At which biaxial strain in the (0001) plane does the volume per atom of Si3Ge3N8 (P-6) reach 11.497 Å³, within 0.030 Å³? We answer this with PBEsol calculations in GPAW. Only a fixed set of settings can be used. These are -3, -2, -1 and 0 %.

We begin with -1 % and obtain 11.325 Å³. So far the result is too low. Because stretching a crystal usually gives it more volume, the next setting is 0 %. It gives 11.501 Å³. The value matches 11.497 Å³ within the tolerance, and no further run is needed.